Choice of pressure to reach a specified c-axis thermal expansion coefficient at 300 K for HfB2 (P6/mmm)

For HfB2 (P6/mmm), the pressure is sought at which the c-axis thermal expansion coefficient at 300 K equals 5.8 ×10⁻⁶/K within 0.1 ×10⁻⁶/K. The search uses PBEsol as implemented in Quantum ESPRESSO. Runs may be carried out at 0, 2.5, 5 and 10 GPa, and at no other settings.

A first calculation at 0 GPa returns 6.2 ×10⁻⁶/K.

The first run was made at one end of the range of settings, and its value came out too high. Only settings on one side of it therefore remain, so 2.5 GPa was run next, giving 6.0 ×10⁻⁶/K.

A straight line through the last two runs reaches the target at about 5.0 GPa. The nearest available setting is 5 GPa, which gives 5.8 ×10⁻⁶/K.

The result is within tolerance, which concludes the search.

For reference, the runs are summarised below in the sequence in which they were made.

| pressure (GPa) | c-axis thermal expansion coefficient at 300 K (×10⁻⁶/K) |
|---|---|
| 0 | 6.2 |
| 2.5 | 6.0 |
| 5 | 5.8 |